Calculations with PBEsol in GPAW are used to locate the biaxial strain in its plane at which the mean nearest-neighbour distance of SnSe (single layer) equals 2.6876 Å to within 0.0009 Å. Runs are available only at -2, -1, 0, +1 and +2 %.

We begin at -2 % and obtain 2.6969 Å. With the first run at an end of the range and its result too high, the remaining candidates lie on one side. 0 % is run next and gives 2.6851 Å. The results at -2 % and 0 % lie on either side of the target. The run at -1 % in between gives 2.6897 Å. Between the adjacent settings -1 % and 0 % the result crosses 2.6876 Å, yet neither run is within the tolerance. Of the two, -1 % is closer, giving 2.6897 Å. A linear estimate puts the crossing at about -0.5 %.